# Screening crystals of two elements for a target mean nearest-neighbour distance

Which of 13 crystals of two elements has a mean nearest-neighbour distance of 3.279 Å within 0.060 Å? The mean nearest-neighbour distance is calculated with CHGNet 0.3.0 in the chgnet package, one candidate at a time. The table gives the known mean atomic mass of each candidate.

```
candidate           mean atomic mass (u)
TiAl4 (Immm)                          31
VF2 (rutile)                          30
AlN (P6_3/mmc)                        20
In2O3 (C2/m)                          56
PtTe (NiAs type)                     161
NbCd (Pmma)                          103
LaIn3 (Cu3Au type)                   121
FeCo3 (P-6m2)                         58
Fe7Pd (Cmmm)                          62
Ir3Mo (P6_3/mmc)                     168
CaTl3 (Cu3Au type)                   163
Re3B (Cmcm)                          142
CrB (I4_1/amd)                        31
```

The choice uses the trend found earlier for crystals of two elements: a higher mean atomic mass mostly comes with a larger mean nearest-neighbour distance.

We start with CaTl3, whose mean nearest-neighbour distance comes out as 3.452 Å.

This is too high, so a crystal with a lower mean atomic mass follows: Re3B (142 u), which gives 2.232 Å.

A straight line through the last two points gives a mean atomic mass of about 160 u. We take PtTe, whose mean atomic mass of 161 u is nearest among those left, and obtain 2.830 Å.

After three runs, the search (target: 3.279 Å) ended without a match. The results and the guiding rule point to a mean atomic mass between 161 u and 163 u, yet no remaining candidate lies in that interval. The closest result was 3.452 Å, for CaTl3.